Among 12 crystals that contain tellurium, we look for one whose minimum direct gap is 0.797 eV, give or take 0.080 eV, using LDA in Elk to calculate one candidate after another. These calculations start from structures that had already been relaxed with r2SCAN.

The following table lists the known mean atomic mass of each candidate.

| candidate | structure | mean atomic mass (u) |
|---|---|---|
| K2Te | antifluorite | 69 |
| LiBiTe2 | R-3m | 118 |
| ZnTe | zinc blende | 96 |
| GeTe | R3m | 100 |
| MgZn2Te3 | Imm2 | 90 |
| MgTe | zinc blende | 76 |
| Sr4Te3S | Pm-3m | 96 |
| Cd2TeSe | P-4m2 | 108 |
| CdTe | zinc blende | 120 |
| Pb3Te2Se | I4/mmm | 159 |
| Cs2TeCl6 | Fm-3m | 67 |
| Ge3Te2Se | I4/mmm | 92 |

Earlier results for crystals that contain tellurium show that those with a higher mean atomic mass mostly have a smaller minimum direct gap. This guides the choice of the next candidate.

The search starts with Cd2TeSe, whose minimum direct gap turns out to be 0.197 eV.

The value is below the target, so the next choice is MgZn2Te3, with a lower mean atomic mass of 90 u, and it gives 1.312 eV.

The result lies above the target. We move to a crystal with a higher mean atomic mass, GeTe (100 u), and get 0.774 eV.

The value lies within the tolerance, which makes this crystal the answer to the search.